# Finding the biaxial strain in the (001) plane at which HfO2 (P2_1/c) reaches a target density

Question: at which biaxial strain in the (001) plane does the density of HfO2 (P2_1/c) reach 10.306 g/cm³, within 0.020 g/cm³? Calculations with PET-MAD-S 1.6+D3(BJ) in UPET answer it. Runs are possible only at -1.5, -0.75, 0, +0.75 and +1.5 %.

A run at 0 % opens the search with 10.142 g/cm³.

The current result is too low. It is known that stretching a crystal usually lowers its density. This points to -0.75 %, which gives 10.223 g/cm³.

The linear estimate from the last two runs is about -1.52 %. We run at -1.5 %, the closest available setting, and get 10.298 g/cm³.

This meets the target of 10.306 g/cm³ within the tolerance, and the search stops.